# Searching among crystals of space group Fm-3m for a target effective electron mass

The question in this section is which of 10 crystals of space group Fm-3m has an effective electron mass of 0.33 mₑ, to within 0.01 mₑ. The effective electron mass was calculated one candidate at a time with PBE in GPAW 26.7.0. Before these calculations, the structures were relaxed using a different method, PBEsol. For each of the candidates, the minimum direct gap is known from previous calculations. These values are given below.

| candidate | minimum direct gap (eV) |
|---|---|
| Ba2ZrTiO6 | 2.39 |
| Cs2NaInCl6 | 3.20 |
| Ag2SeBr6 | 0.94 |
| CaTi2SnO6 | 1.54 |
| Mg2TaAlO6 | 1.70 |
| HfTiPb2O6 | 2.53 |
| YTaGe2O6 | 1.36 |
| ZrTiGe2O6 | 1.73 |
| TaAlGe2O6 | 2.07 |
| Ba2HfTiO6 | 2.48 |

Earlier results for crystals of space group Fm-3m show that those with a larger minimum direct gap mostly have a larger effective electron mass, and this was used to guide the choice of candidates.

1. The calculation for Ba2ZrTiO6, the first candidate, gives 0.61 mₑ.
2. The value is above the target, so the next candidate has a smaller minimum direct gap. This is YTaGe2O6 (1.36 eV), which gives 0.29 mₑ.
3. Based on a straight line through the last two results, the minimum direct gap needed is about 1.49 eV. The closest remaining candidate is CaTi2SnO6 (1.54 eV), giving 0.60 mₑ.

The closest result obtained was 0.29 mₑ, for YTaGe2O6. According to the trend in the results and the guiding rule, a minimum direct gap between 1.36 eV and 1.54 eV would be needed, but no candidate left to try had a value in that range, and so the search was brought to an end at this point.